## Share of S replaced by Se needed for a given density in LaS (rock salt)

At what share of S replaced by Se is the density of LaS (rock salt) equal to 6.124 g/cm³, within 0.040 g/cm³? PBEsol calculations in VASP 6.6.1 give the answer. The search is limited to 0, 25, 50, 75 and 100 %, as runs at other settings are not possible.

Starting at 25 % gives 6.028 g/cm³. That is too low, and one run does not show which way to go. A second run at 50 % gives 6.238 g/cm³. No available setting reaches 6.124 g/cm³ within the tolerance. The results for 25 % and 50 %, which are neighbours, enclose it. Of these, 25 % is closer, giving 6.028 g/cm³. Drawing a straight line between them, the target is met near 36 %.